The question was at which pressure the lattice parameter c of SnPbB12 (P4/mmm) would be 8.24 Å, with a tolerance of 0.01 Å. It was answered by runs with MACE-MPA-0 in MACE. Only the settings 0, 3, 6 and 12 GPa were open to calculation.

Starting at 0 GPa, the calculation returned 8.35 Å. 6 GPa was tried next and gave 8.24 Å. It had been chosen because the value was too high and because pressure usually shortens the lattice parameters. This was within the tolerance, and the search ended.